The target is an entropy at 298 K of 20.47 J/(K·mol of atoms), within 0.50 J/(K·mol of atoms). The candidates are 11 crystals that contain arsenic. Each run uses PBEsol in VASP 6.6.1 on one candidate. The following table gives the mean nearest-neighbour distance of each candidate. The values come from earlier calculations.

```
candidate    structure  mean nearest-neighbour distance (Å)
Ga4SbAs2P          R3m                                2.437
AlAs          P4_2/mnm                                2.444
Al4AsP3          P-4m2                                2.384
Ba2Mg4BiAs3         Cm                                2.838
Al2GaAsP2        I-4m2                                2.385
TaAs            I4_1md                                2.597
Nb2Fe2SbAs       P-4m2                                2.488
Al3GaAs3P          R3m                                2.422
Ba2Mg4SbAs3         Cm                                2.834
AlB2As3          I-4m2                                2.163
Ga4SbAs2P        P-42m                                2.441
```

Among crystals that contain arsenic, a larger mean nearest-neighbour distance mostly goes with a higher entropy at 298 K. The search uses this to pick candidates.

Al2GaAsP2 is calculated first. It gives 25.14 J/(K·mol of atoms). Too high a value calls for a smaller mean nearest-neighbour distance. The next candidate is AlB2As3, at 2.163 Å. The result is 20.38 J/(K·mol of atoms). The tolerance is met. The search ends after two runs.